Runs with MACE-MPA-0 in MACE 0.3.16 are used to find the share of Ga replaced by In at which the lattice parameter a of AlGaO3 (R3c) equals 5.059 Å within 0.010 Å. Calculations are available only at the following settings: 0, 25, 50, 75 and 100 %.

The search begins at 0 %, with a result of 4.924 Å.

The opening run took the outermost setting and fell short of the target. This leaves a single direction open. Moving to 50 % gives 5.059 Å. Here the result meets the tolerance, and the search ends.